This example shows how to search 10 crystals of space group P3m1 for a maximum zone-centre phonon frequency without LO shift of 616 cm⁻¹, to within 20 cm⁻¹, by calculating the maximum zone-centre phonon frequency without LO shift of one candidate at a time with SevenNet-l3i5 in SevenNet.

The table below lists the mean atomic mass of each candidate, which is already known.

```
candidate    mean atomic mass (u)
Hf3CrMo2N6                     72
La3FeO6                        57
AlInBiP                        95
GaAs3N4                        44
CuSbTeSe                       98
GaInBAs3                       70
Mn2Zn2Te3Se                    88
TiTaSnC                        90
Mn2HgTe2Se                    107
Ga6As5P                        69
```

Among crystals of space group P3m1, a higher mean atomic mass has mostly gone with a lower maximum zone-centre phonon frequency without LO shift in earlier results, and this helps us decide what to try next.

1. First, Mn2Zn2Te3Se: the calculation gives 154 cm⁻¹.
2. That falls short of the target, so we choose a candidate with a lower mean atomic mass, namely La3FeO6 at 57 u. The calculation gives 616 cm⁻¹.

This is within the tolerance, so this crystal is the one we were looking for.